Which of 14 crystals that contain nickel has a formation energy of −1.52 eV/atom, within 0.10 eV/atom? The formation energy is calculated with PBE+U in VASP 6.6.1, one candidate at a time.

Each candidate's mean atomic mass, known beforehand, is given below.

| candidate | structure | mean atomic mass (u) |
|---|---|---|
| V2NiP2O10 | P2_1/c | 25.50 |
| LiNi2AgO4 | P6_3/mmc | 37.02 |
| VCrNi2O6 | P2_1/m | 31.63 |
| Rb3CrNiO4 | Cmcm | 47.90 |
| CaZnNiF6 | P-31c | 30.90 |
| GdTb2In6Ni9 | P-62m | 94.01 |
| Cs2MnNiF6 | R3m | 49.34 |
| Eu3Al4Ni4 | I-43m | 72.60 |
| Na2CaNiF7 | Ima2 | 25.25 |
| V3NiAg2O8 | R-3m | 39.66 |
| CaNi2B2O6 | I-42m | 25.01 |
| Mg2FeNi3O8 | R-3m | 29.18 |
| Mn2NiP2O8 | P2_1/c | 27.58 |
| SrNi2Si2O8 | P-3m1 | 29.94 |

The choice is guided by earlier results for crystals that contain nickel: where the mean atomic mass is higher, the formation energy is mostly higher as well. First: V3NiAg2O8. Result: −1.77 eV/atom. The result falls short of the target, so a crystal with a higher mean atomic mass follows. Rb3CrNiO4, with 47.90 u, gives −1.49 eV/atom. That matches −1.52 eV/atom within the tolerance. The search stops after two runs.